### Finding a wanted effective hole mass among crystals of three elements

Which of 12 crystals of three elements has an effective hole mass of 3.26 mₑ, to within 0.10 mₑ? We calculate the effective hole mass one candidate at a time with PBEsol in VASP.

The band gap of each candidate is known from previous calculations and is given in the table.

```
candidate         structure  band gap (eV)
Al5In3As8              P3m1          0.559
Li4MgP2                R-3m          0.677
Al7InN8              P4/mmm          2.190
CsAgO                  Cmcm          1.432
ZrSi2O6                  C2          5.181
ZrSnO4               I4_1md          2.233
Li2CuSb               F-43m          0.462
Mg2Pt3O8               R-3m          1.698
HfSiO4                I-4m2          4.053
GeSnS2                   Pm          0.351
Al4GaP5                  Cm          1.454
KPbBr3     cubic perovskite          1.431
```

Earlier results for crystals of three elements show that those with a larger band gap mostly have a larger effective hole mass. This guides the choice of candidates. We start with Al5In3As8, which gives 0.18 mₑ. Too low, so we pick a larger band gap. For HfSiO4, with 4.053 eV, we get 5.28 mₑ. Linear estimation from the last two results points to a band gap of about 2.669 eV. Next is ZrSnO4, closest at 2.233 eV, giving 1.76 mₑ. We did not find the crystal we were looking for. The results and the guiding rule narrow the band gap down to the range from 2.233 eV to 4.053 eV, yet no untried candidate on our list sits inside it. Of everything computed, ZrSnO4's value of 1.76 mₑ came closest.